**Finding the biaxial strain in the (001) plane that gives VMoO5 (P4/n) a chosen strain normal to the plane**

For VMoO5 (P4/n), a strain normal to the plane of 1.9 % is targeted, with a tolerance of 0.2 %. The biaxial strain in the (001) plane is varied, and each setting is calculated with rev-vdW-DF2 in VASP. The calculations are available only at the following settings: -2.4, -1.2, +1.2 and +2.4 %.

A first calculation is made at -1.2 %. It yields 1.0 %.
It is known that a crystal that is stretched in a plane usually gets thinner across it. With the current value too low, this fixes the side on which the next setting lies. The run at -2.4 % gave 1.9 %.
With this result, the target of 1.9 % is met within the tolerance. The search is complete.